### Finding the biaxial strain in its plane that gives MoO2 (single layer) the ionisation energy we want

Suppose we want the ionisation energy of MoO2 (single layer) to be 6.366 eV, give or take 0.010 eV. What biaxial strain in its plane is needed? Calculations with PBEsol, using Quantum ESPRESSO 7.5, will tell us. We are limited to a fixed set of settings here, namely 0, +1, +2 and +4 %, so no other values can be chosen.

At 0 %, the first run comes out at 6.659 eV. Our first run sat at one end of the range of settings, and the value it gave was too high. The only way forward is towards the other end, so we try +1 % next and obtain 6.568 eV. A linear estimate from the last two runs points to about +3.2 %. The nearest setting we can use is +4 %, and it gives 6.363 eV. The result is close enough to the target value of 6.366 eV, so no further runs are needed.

For reference, here are all of the runs from this example, in the order we made them.

```
strain (%)  ionisation energy (eV)
0                            6.659
1                            6.568
4                            6.363
```